Selection of a crystal from crystals of space group P3m1 that contain phosphorus for a set volume per atom

The question addressed was which of 12 crystals of space group P3m1 that contain phosphorus would have a volume per atom of 16.47 Å³ with a tolerance of 0.40 Å³. Calculations with RPBE in GPAW were performed on one candidate at a time. For all candidates, the mean atomic mass was available beforehand. The values are listed below.

\begin{tabular}{lr}
\hline
candidate & mean atomic mass (u) \\
\hline
AlBP2 & 24.93 \\
Al5InP6 & 36.30 \\
AlInAsP & 61.92 \\
Al3As2P & 43.63 \\
Ga2BSbP2 & 55.66 \\
Al2PN & 24.74 \\
AlInP2 & 50.94 \\
AlGa2SbP2 & 58.36 \\
In2SbP & 95.59 \\
Ga2InSbP2 & 73.00 \\
GaAlP2 & 39.66 \\
Al2InP3 & 43.62 \\
\hline
\end{tabular}

Earlier work on crystals of space group P3m1 that contain phosphorus had shown a general tendency for a higher mean atomic mass to accompany a larger volume per atom, and the search followed this tendency. For Al3As2P, the first candidate, the calculated volume per atom was 23.15 Å³. To lower the result, a candidate with a lower mean atomic mass was selected, namely Al2PN (24.74 u). It gave 15.63 Å³. A linear estimate based on the last two results gave a mean atomic mass of about 26.85 u. The candidate AlBP2, with 24.93 u, was closest and resulted in 16.50 Å³. The value agreed with the target of 16.47 Å³, so this crystal was taken as the one sought.